Our task is to find the strain along [001] under uniaxial stress that brings the birefringence of PbTiO3 (P4mm) to -0.076, within 0.001. Each trial is a calculation with PBE, run in VASP. Not every setting can be computed. The runs are limited to -1.6, -0.8, +0.8 and +1.6 %.

Our first run is at +0.8 %. It yields -0.061. That is too high. One run does not show which way to go, so a second run follows at +1.6 %. It gives -0.055. The direction was wrong. A run on the opposite side, at −0.8 %, gives -0.071. From the last two points, a straight line predicts the target at roughly −1.55 %. At −1.6 %, the nearest available setting, we get -0.076. That value is near enough to the target, so we stop after four runs.